Choosing the biaxial strain in the (0001) plane that gives In2O3 (R-3c) a target band gap

The aim is to find the biaxial strain in the (0001) plane at which the band gap of In2O3 (R-3c) reaches 1.967 eV within 0.020 eV. Each run uses LAK in VASP 6.6.1. Structure relaxation had been done separately with PBE. Only the settings -2, -1, 0, +1 and +2 % are available for calculation.

Run 1 is at +1 % and gives 1.682 eV.
Too low a value results. A second run at 0 % is made to find the direction and gives 1.801 eV.
A linear estimate from the last two runs places the target near -1.4 %. The run at -1 %, the nearest available setting, gives 1.896 eV.
From a straight line through the last two results, the target lies at about -1.7 %. The next run is at -2 % and gives 1.972 eV.
This is within the tolerance. The search is complete.